## Biaxial strain in the (001) plane as a handle on the mean nearest-neighbour distance of HfCo2Si2 (I4/mmm)

At which biaxial strain in the (001) plane does the mean nearest-neighbour distance of HfCo2Si2 (I4/mmm) reach 2.364 Å, to within 0.001 Å? We answer this with PBEsol calculations in GPAW. The set of possible settings is limited to -1.6, -0.8, 0, +0.8 and +1.6 %.

The search begins with a run at 0 %, which gives 2.349 Å. The current result is too low. We know that stretching a crystal usually moves its atoms apart, so we move to +0.8 %, and the value there is 2.357 Å. A linear estimate from the last two runs puts the target near +1.50 %. We run at +1.6 %, the closest setting available, and get 2.364 Å. This result is close enough to 2.364 Å, so we stop here.

The table below lists every run described above, in the order in which it was made.

```
strain (%)  mean nearest-neighbour distance (Å)
0                                         2.349
0.8                                       2.357
1.6                                       2.364
```